## Target density of states near the Fermi level within films that contain cadmium

This search goes through 11 films that contain cadmium, one at a time, until one shows a density of states near the Fermi level of 0.52 states/eV per atom within 0.04 states/eV per atom. Method: PBE in CP2K. Each candidate and its mean nearest-neighbour distance, computed earlier:

```
candidate         crystal structure                     film  mean nearest-neighbour distance (Å)
Al4Cd(10-11)                   R-3m                   10.0 Å                                2.777
SrCdFeO4(001)                     –  12 Å, Cd at the surface                                2.081
Mn2CdO3(001)                      –   7 Å, Mn at the surface                                2.265
Sc3Cd(0001)                P6_3/mmc                   10.4 Å                                3.124
Zr10Zn3Cd2(100)                   –   8 Å, Cd at the surface                                2.962
LiCdNi2P2(100)                    –   8 Å, Cd at the surface                                2.356
Li5Cd2(110)                       –  11 Å, Cd at the surface                                2.912
NaTl3Cd2(110)                     –   8 Å, Cd at the surface                                3.288
MgSc6Al3Cd2(110)                  –   7 Å, Cd at the surface                                2.959
Zr2Cd3Ir3(111)                    –   9 Å, Cd at the surface                                2.693
CdSe(001)                 rock salt                    8.6 Å                                2.832
```

The choice follows earlier results for films that contain cadmium: those with a larger mean nearest-neighbour distance mostly have a higher density of states near the Fermi level as well. The search begins with NaTl3Cd2(110), whose density of states near the Fermi level is 0.61 states/eV per atom. That is too high, so the next candidate should have a smaller mean nearest-neighbour distance: Sc3Cd(0001), with 3.124 Å, which gives 1.82 states/eV per atom. Sc3Cd(0001) breaks the rule of thumb: its result lies further from the target. The mean nearest-neighbour distance does not settle everything, and the search continues. Since the value is too high, SrCdFeO4(001) is tried next for its smaller mean nearest-neighbour distance of 2.081 Å. It gives 0.21 states/eV per atom. Linear estimate from the last two results: a mean nearest-neighbour distance of about 2.282 Å. Next is Mn2CdO3(001) (2.265 Å), the closest left, with 0.07 states/eV per atom. Contrary to the rule of thumb, Mn2CdO3(001) moved away from the target, so the mean nearest-neighbour distance is not all that matters. The search continues. To raise the result, the next crystal has a larger mean nearest-neighbour distance: Zr2Cd3Ir3(111), at 2.693 Å. Its calculation gives 0.54 states/eV per atom. The search ends here, with this crystal as the answer.